# Volume per atom across crystals that contain selenium: search for a target value

Which of 10 crystals that contain selenium has a volume per atom of 33.278 Å³, within 0.400 Å³? The volume per atom is calculated with PBE in Quantum ESPRESSO, one candidate at a time.

The table below lists the mean atomic mass of each candidate, which is already known.

| candidate | structure | mean atomic mass (u) |
|---|---|---|
| BeHg2Te2Se | I-4m2 | 124 |
| NaLiNbSe2 | P3m1 | 56 |
| Zn3SeS2 | C222 | 57 |
| La4ZnHgSe8 | I-4 | 104 |
| Mg5Te2SeS2 | I-4m2 | 52 |
| RbLiNb2Se6 | R32 | 75 |
| TlBiTeSe | C2/m | 155 |
| Cd4SeS3 | P3m1 | 78 |
| LaSe | rock salt | 109 |
| Mn2TeSe | P-6m2 | 79 |

For crystals that contain selenium, a higher mean atomic mass has mostly gone with a larger volume per atom in earlier results. The choice is guided by that.

1. For NaLiNbSe2, the first candidate, the volume per atom is 22.256 Å³.
2. Too low. Turning to a higher mean atomic mass, the next candidate is BeHg2Te2Se (124 u), which gives 29.754 Å³.
3. Below target, so the search moves to a higher mean atomic mass: TlBiTeSe at 155 u gives 33.245 Å³.

With a result matching 33.278 Å³, this crystal is the one looked for. It took three runs.